Suppose we need MgSiO3 (Cmcm) with a minimum direct gap of 4.945 eV, within 0.010 eV. Which pressure achieves this? Calculations with PBEsol in GPAW will tell. Calculations are available only at the following settings: 0, 1.5, 3 and 4.5 GPa.

At 4.5 GPa, the first result is 5.115 eV. Here the first result is too high, and it came from an extreme setting. That leaves settings on one side only. Taking 3 GPa next, we obtain 5.035 eV.

The linear estimate from the last two runs is about 1.3 GPa. Taking the nearest setting, 1.5 GPa, we find 4.949 eV. Since this result is within the tolerance of the target, no further run is needed.